Our question: at what thickness of a film with (11-20) faces does the electron affinity of MgO (wurtzite) reach 2.354 eV, within 0.005 eV? We answer it with HSE06@PBE calculations in GPAW. The crystal structures were relaxed beforehand, with PBEsol. Our choice is limited to 5, 6.6, 8.3 and 9.9 Å. Any other setting is outside what we can compute.

Our starting point is 6.6 Å. There the value is 2.325 eV. The value is below the target. With a single point we cannot yet see the direction. We try 9.9 Å. The result is 2.258 eV.

That step made things worse. We switch to the other side and test 5 Å. It returns 2.351 eV. That is within the tolerance, so the search ends.